### Screening of films that contain selenium for electron affinity

Which of 9 films that contain selenium has an electron affinity of 3.807 eV, to within 0.040 eV? To answer this, the electron affinity is calculated for individual candidates in turn, using PBE+D3 in SIESTA 5.4.2.

The following table summarises the band gap of the candidates, taken from earlier calculations.

```
candidate          crystal structure                     film  band gap (eV)
Zn5Se3O2(110)                      –   10 Å, O at the surface            0.6
Cd4SeS3(010)                      Cm                    4.2 Å            2.5
ZnSe(110)                zinc blende                    8.0 Å            2.1
MgZn3CdSe5(11-20)                R3m                    6.1 Å            2.2
Zn5Se3S2(110)                      –   10 Å, S at the surface            1.9
ZnCdTeSe(11-20)                  R3m                    8.6 Å            1.6
CdHgSeS(11-20)                   R3m                    8.5 Å            1.2
MgZnSe2(11-20)                   R3m                    8.3 Å            2.5
Zn3Te2Se(10-10)                    –  11 Å, Se at the surface            1.8
```

Among films that contain selenium, a larger band gap has in earlier results mostly gone with a smaller electron affinity. The choice of candidates is guided accordingly. The initial candidate is Cd4SeS3(010), which gives 3.508 eV. Since the result falls short of the target, the next candidate should have a smaller band gap. This is ZnSe(110) (2.1 eV), which gives 3.784 eV. The crystal sought has thus been found after two runs.